The exercise asked at which pressure the volume per atom of MgZnCdO3 (Cm) reached 12.8 Å³, within 0.1 Å³. Calculations with PBEsol in VASP were used to answer it. Only 0, 4, 8 and 12 GPa were open to calculation, so the answer had to be chosen from among these values.

A first run was made at 0 GPa. It gave 13.1 Å³.

The result so far was too high. Since pressure lowers the volume per atom, the next run used 4 GPa, which gave 12.8 Å³.

This met the target: at 4 GPa the result was 12.8 Å³.